## Finding the biaxial strain in the (0001) plane at which BiSb3Te6 (R3m) reaches a given density

Question: which biaxial strain in the (0001) plane gives BiSb3Te6 (R3m) a density of 7.22 g/cm³, to within 0.03 g/cm³? Runs with VASP at the PBE+D3(BJ) level settle it. The calculations are limited to -4.5, -3, -1.5 and 0 %.

At -3 %, the starting value is 7.16 g/cm³. Because stretching a crystal usually lowers its density, a result that is too low points to -4.5 %. That run gives 7.29 g/cm³. Between the neighbouring settings -4.5 % and -3 % the result passes 7.22 g/cm³, but neither lies within tolerance. The best available is -3 %, giving 7.16 g/cm³. A linear estimate places the target at about -3.7 %.